Search for a target electron affinity among sheets that contain selenium

Among 11 sheets that contain selenium, I want the one whose electron affinity comes to 4.967 eV within 0.050 eV. The electron affinity is calculated with LDA in SIESTA 5.4.2, candidate by candidate. I did not relax the structures with the method used for these numbers. They were relaxed with r2SCAN+D3(BJ) first.

The band gap of every candidate is known from earlier calculations. I list them here.

```
candidate	form	band gap (eV)
In2TeSe	single layer	1.369
In2Se3	2 layers	0.786
Pt2Se3S	2 layers	0.469
WMoSe2S2	single layer	1.544
WSeS	4 layers	1.086
Sb4Se3S3	2 layers	0.904
ZrHf4Se10	2 layers	0.491
Sn3Se2S4	2 layers	0.845
W2Se3S	single layer	1.659
In6Se5S	2 layers	1.017
ZrHf2TiSe8	2 layers	0.162
```

In earlier results for sheets that contain selenium, band gaps and electron affinities mostly move in opposite directions, a larger band gap with a smaller electron affinity. That guides which candidate I try. I start with Sb4Se3S3: 4.628 eV. Since the value is too low, I pick Pt2Se3S, whose band gap is smaller at 0.469 eV. Result: 4.976 eV. It matches 4.967 eV within the tolerance, so this is the crystal I wanted.